### The pressure at which ThLi2N2 (P-3) reaches a given maximum zone-centre phonon frequency without LO shift

Search for the pressure that brings the maximum zone-centre phonon frequency without LO shift of ThLi2N2 (P-3) to 561 cm⁻¹, within 3 cm⁻¹. The values are calculated with PBEsol in the unnamed code. The calculations can be done at 0, 3, 6 and 9 GPa and at no other setting.

The first run is at 3 GPa. It gives 576 cm⁻¹. The result exceeds the target. To find the direction, a second run is made at 6 GPa. Result: 596 cm⁻¹. From the last two runs, a straight line puts the target at about 0.8 GPa. At 0 GPa the value is 560 cm⁻¹. The tolerance is met. The search stops here.

Below is every run from the text above, in the order of calculation.

```
pressure (GPa)  max. phonon at Γ, no LO shift (cm⁻¹)
3                                                576
6                                                596
0                                                560
```